Screening crystals that contain iodine by shear modulus

Calculations with SevenNet-0 in SevenNet 0.13.0 are run on one candidate at a time to find which of 9 crystals that contain iodine has a shear modulus of 7.6 GPa, within 0.7 GPa. The following table lists the candidates together with their volume per atom, which earlier calculations had already provided.

```json
[
  {"candidate": "Bi4PIO4 (C2/m)", "volume per atom (Å³)": 19.776},
  {"candidate": "Bi4IBr3O4 (Pm)", "volume per atom (Å³)": 24.052},
  {"candidate": "Na6I5Cl (C2/m)", "volume per atom (Å³)": 32.496},
  {"candidate": "Na6IBrO2 (P4/mmm)", "volume per atom (Å³)": 20.327},
  {"candidate": "Na3ICl2 (C2/c)", "volume per atom (Å³)": 26.971},
  {"candidate": "Cu4ICl3 (P-43m)", "volume per atom (Å³)": 21.746},
  {"candidate": "Bi4AsIO4 (C2/m)", "volume per atom (Å³)": 20.566},
  {"candidate": "KBaI2Br (P4/mmm)", "volume per atom (Å³)": 55.141},
  {"candidate": "Bi4SbIO4 (C2/m)", "volume per atom (Å³)": 21.860}
]
```

The choice of candidates followed a trend seen in earlier results for crystals that contain iodine, where a larger volume per atom mostly comes with a lower shear modulus. For KBaI2Br, the first crystal tried, the result is 5.1 GPa. That result is too low, so the next candidate is a crystal with a smaller volume per atom: Na6I5Cl, whose volume per atom is 32.496 Å³. It gives 7.3 GPa. This crystal is therefore the one the search was looking for, found after two runs.